The target is a lattice parameter a of 6.3283 Å for ZnSnSb2 (I-42d), within 0.0090 Å. The setting to vary is pressure. Each run uses MACE-MPA-0 in MACE. The settings at which a calculation may be performed are restricted to 0, 1, 2 and 4 GPa.

The search begins at 4 GPa. There the value is 6.1438 Å.

So far the result was too low. It is known that pressure usually shortens the lattice parameters. That pointed to 2 GPa as the next setting. The run gave 6.2255 Å.

A linear estimate from the last two runs points to about -0.5 GPa. The run at 0 GPa is the nearest possible. Its value is 6.3258 Å.

The value is close enough to the target. No further runs are needed.